Search over strain along [001] under uniaxial stress for the wanted band gap of BP (zinc blende)

This part of the work searches over strain along [001] under uniaxial stress for BP (zinc blende) until its band gap matches 1.31 eV to within 0.03 eV, using TASK calculations in VASP. All geometries come from an earlier relaxation with HSE06. For now, the set of settings we can run is limited to -2.4, -1.6, -0.8 and 0 %.

We started at 0 % and got 1.48 eV. A value that is too high from the very end of the range narrows things down to one side. Our next run therefore used -0.8 %, and it returned 1.31 eV. That result falls inside the tolerance, which completes the search.